### Density of Ni2Cu3 (C2/m) as a function of biaxial strain in the (100) plane

The aim is the biaxial strain in the (100) plane at which Ni2Cu3 (C2/m) has a density of 8.834 g/cm³, within 0.010 g/cm³. Runs with PBE in SIESTA are used to find it. Runs are available only at -0.75, 0, +0.75 and +1.5 %.

A first calculation at 0 % yields 8.966 g/cm³. So far the value was too high. The next setting, +1.5 %, lies on the side indicated by the fact that stretching a crystal usually lowers its density. Its result was 8.831 g/cm³. This is within the tolerance. The search ends after two runs. The runs, interpolated, put exactly 8.834 g/cm³ at about +1.467 %.